CdS (zinc blende): control of the volume per atom by variation of the strain along [001] under uniaxial stress

The aim is to identify the strain along [001] under uniaxial stress for which the volume per atom of CdS (zinc blende) equals 25.99 Å³ to within 0.01 Å³. This is addressed by calculations with Quantum ESPRESSO at the PW91 level. The settings accessible to the calculations are restricted to -3, -1.5, 0, +1.5 and +3 %.

At 0 %, a value of 26.05 Å³ is obtained. Because stretching a crystal usually gives it more volume, and the current value is too high, the search was moved to -3 %. There, 25.91 Å³ was obtained.

A straight line through the last two results reaches the target at about -1.3 %. The nearest available setting, -1.5 %, gives 25.99 Å³. This is within the tolerance of the target, 25.99 Å³, and the search was ended after three runs.